The aim was a uniaxial stress of -6.1 GPa for Hf4N3 (I4/mmm), to within 0.6 GPa, by adjusting the strain along [001] under uniaxial stress. The calculations used PBEsol in Quantum ESPRESSO. No settings other than -1.5, -0.75, +0.75 and +1.5 % can be used for the runs.

At -0.75 %, the calculation gives -2.9 GPa.

Because more stretching needs more tensile stress, and the current value is too high, the appropriate next step is -1.5 %. The run there gives -5.9 GPa. The result is within the tolerance, which ends the search after two runs.